We want the maximum zone-centre phonon frequency without LO shift of Al2Cu (CdI2 type) to equal 321 cm⁻¹, within 2 cm⁻¹. The setting we vary is the biaxial strain in the (11-20) plane. Each run is a PBE calculation in CP2K 2026.2. Keep in mind that only a few settings are available. They are 0, +1.5, +3 and +4.5 %.

We begin at 0 %. The first run gives 338 cm⁻¹.

The first run sat at one end of the range of settings, and its result came out too high. That leaves settings on one side only. The next run, at +1.5 %, gives 321 cm⁻¹. The result is close enough to the target of 321 cm⁻¹. We can stop the search now.